At which pressure does the band gap of Cr4AlCuS8 (F-43m) come to 0.47 eV, within 0.02 eV? I answered this with calculations using SCAN in VASP 6.6.1. I took the geometries from a prior relaxation with PBEsol. Only 0, 4, 8 and 12 GPa can be used as settings.

A first run at 0 GPa results in 0.58 eV.
First run: an extreme setting, and the value is too high. There is nothing further out in that direction, so the search moves the other way. 4 GPa gives 0.46 eV.
That is close enough to the target of 0.47 eV, and no further runs were needed.